Goal: find the biaxial strain in the (001) plane at which Mg3Sc2Al3InO12 (Cm) has a minimum direct gap of 3.55 eV, within 0.01 eV. We use PBEsol calculations in SIESTA. The crystal structures were relaxed with r2SCAN before these calculations. The data set covers 0, +0.5, +1 and +1.5 % and no other settings.

Run 1 is at 0 %. The result is 3.68 eV. At the end setting of the first run, the value was too high. So the search can only move one way. +0.5 % comes next, with a result of 3.64 eV. The last two runs give a linear estimate of about +1.63 %. The next run is at +1.5 %, the nearest available setting. It gives 3.55 eV. The result is within the tolerance, so no further run is needed.